# Biaxial strain in the (110) plane needed for a target density in AlRu (CsCl type)

The question is which biaxial strain in the (110) plane brings the density of AlRu (CsCl type) to 8.09 g/cm³, within 0.02 g/cm³. It is answered with r2SCAN in VASP. The data set covers -1.6, -0.8, 0, +0.8 and +1.6 % and no other settings.

We start at 0 %. This gives 8.02 g/cm³. The current value is too low. The next setting is −0.8 %, because stretching a crystal usually lowers its density. The result is 8.10 g/cm³.

That is within the tolerance. In total the search took two runs. For exactly 8.09 g/cm³, interpolation between the runs gives about −0.700 %.